The task is to find which of 12 films with (010) faces has an electron affinity of 4.04 eV, within 0.10 eV. The electron affinity is calculated for one candidate at a time, with PBE0@PBE in GPAW. All structures had been relaxed with PBEsol before the properties were calculated with a different method. Earlier calculations provide the band gap for each of the candidates, which we collect in the table below.

```
candidate        crystal structure             film  band gap (eV)
BaCSNCl(010)                P2_1/m            9.2 Å          5.951
LiGaS2(010)                 Pna2_1            7.9 Å          4.789
AlInAsP(010)                    Pm           10.2 Å          2.114
AlGaIn3As5(010)                 Cm            6.3 Å          1.505
PbF2(010)                     Pnma            9.6 Å          6.263
Si5Ge(010)                    Imm2  5.8 Å, H-capped          2.780
CaH2(010)                     Pnma            3.5 Å          5.318
MgZn2CdTe4(010)                 Cm            4.4 Å          3.836
CsI3(010)                     Pnma           13.6 Å          3.409
LaYO3(010)                  P2_1/m            3.8 Å          5.301
HfSiO4(010)                   Cmmm           13.0 Å          4.145
ZnCd3HgTe5(010)                 Cm            4.5 Å          3.279
```

For films with (010) faces, earlier results indicate that the band gap and the electron affinity mostly move in opposite directions, with a larger band gap going with a smaller electron affinity. We let this guide the search.

1. LiGaS2(010) is calculated first, and its electron affinity is 2.72 eV.
2. That is too low, so the next candidate should have a smaller band gap: ZnCd3HgTe5(010), with 3.279 eV, which gives 2.81 eV.
3. As this falls short, the next choice is AlInAsP(010), whose band gap of 2.114 eV is smaller, and its result is 3.86 eV.
4. Drawing a straight line through the last two results, we expect the target near a band gap of 1.914 eV. The closest remaining candidate is AlGaIn3As5(010) (1.505 eV), which yields 4.21 eV.

After four runs, the search stops without finding the crystal it was meant to find. The rule behind the search and the values obtained so far place the wanted band gap between 1.505 eV and 2.114 eV, but no remaining candidate has a band gap in that range. Of the crystals computed, AlGaIn3As5(010) came closest, with 4.21 eV.